The aim here is to find the pressure at which Sb (R-3m) has a basal-plane Drude plasma energy of 2.88 eV to within 0.03 eV. We address this with r2SCAN in the unnamed code. Before the calculations reported here, each structure was relaxed with PBEsol. Runs are available at 0, 0.5, 1, 1.5 and 2 GPa and at no other settings.

Beginning at 0 GPa, we find 2.75 eV. Because the first run was already at a limit of the range and came out too low, the remaining choices all fall on one side. 0.5 GPa was next in line and produced 2.87 eV. The result falls within the tolerance, so this setting is the one we keep.